To find, among 12 crystals of two elements, the one with an elastic constant C11 of 47.71 GPa, within 10.00 GPa, I calculated the candidates one by one using PET-OMat-S in UPET 0.3.1. Each candidate's mean nearest-neighbour distance was already available from earlier calculations, and the table below lists them.

```json
[
  {"candidate": "AlP (wurtzite)", "mean nearest-neighbour distance (Å)": 2.383},
  {"candidate": "FeNi3 (Cu3Au type)", "mean nearest-neighbour distance (Å)": 2.497},
  {"candidate": "Co3Au (Cu3Au type)", "mean nearest-neighbour distance (Å)": 2.616},
  {"candidate": "Ag2Pb (antifluorite)", "mean nearest-neighbour distance (Å)": 2.919},
  {"candidate": "AlSn2 (I4/mmm)", "mean nearest-neighbour distance (Å)": 3.028},
  {"candidate": "Si5Sn3 (P-43m)", "mean nearest-neighbour distance (Å)": 2.492},
  {"candidate": "SiC4 (R-3m)", "mean nearest-neighbour distance (Å)": 1.610},
  {"candidate": "MgO (zinc blende)", "mean nearest-neighbour distance (Å)": 1.998},
  {"candidate": "PtP2 (Pa-3)", "mean nearest-neighbour distance (Å)": 2.265},
  {"candidate": "CuF (zinc blende)", "mean nearest-neighbour distance (Å)": 2.101},
  {"candidate": "V3Zn (Cu3Au type)", "mean nearest-neighbour distance (Å)": 2.679},
  {"candidate": "Fe3Pt (Cu3Au type)", "mean nearest-neighbour distance (Å)": 2.643}
]
```

Among crystals of two elements, a larger mean nearest-neighbour distance has mostly gone with a lower elastic constant C11 in earlier results, which helped decide which candidate to try. The first candidate was PtP2, with an elastic constant C11 of 377.11 GPa. To bring the value down, the next candidate needed a larger mean nearest-neighbour distance, so I took AlSn2 (3.028 Å), which gave 40.94 GPa. That matches 47.71 GPa, so this crystal is the one the search was after.